# LiH (rock salt): strain along [111] under uniaxial stress needed for a chosen volume per atom

Target: a volume per atom of 7.824 Å³ for LiH (rock salt), within 0.010 Å³, to be reached by adjusting the strain along [111] under uniaxial stress. Runs use PBEsol in Quantum ESPRESSO 7.5. Possible settings: -1.6, -0.8, 0, +0.8 and +1.6 % only.

A first calculation at 0 % yields 7.884 Å³. Current result too high, and stretching a crystal usually gives it more volume, so the search moves to -0.8 %. Result: 7.828 Å³. This is within the tolerance, so the search ends.